# Biaxial strain in the (0001) plane required for a given density of MgZnSn2O6 (R3)

At which biaxial strain in the (0001) plane does the density of MgZnSn2O6 (R3) equal 6.082 g/cm³, within 0.010 g/cm³? PBE+D3 calculations in CP2K are used to answer this. Runs are available at -2, -1, 0, +1 and +2 % and at no intermediate or further settings.

The first run, at −1 %, gives 6.008 g/cm³.

So far the result is too low. From physics, stretching a crystal usually lowers its density. Accordingly, −2 % was run next, and it gave 6.083 g/cm³. This is within the tolerance, so the search ends after two runs.